The question for GaP (zinc blende) is this: at which pressure does its mean nearest-neighbour distance come to 2.346 Å, within 0.001 Å? Calculations with PBEsol in Quantum ESPRESSO 7.5 will tell us. In answering this, we are restricted to the settings at which a run can be made, namely 0, 0.5, 1 and 2 GPa.

The search opens with a run at 0 GPa, which gives 2.355 Å. To correct a value that is too high, we use the fact that pressure usually brings the atoms closer together. It points to 1 GPa as the next setting, for which we find 2.346 Å. This meets the target of 2.346 Å within the tolerance, which brings the search to an end.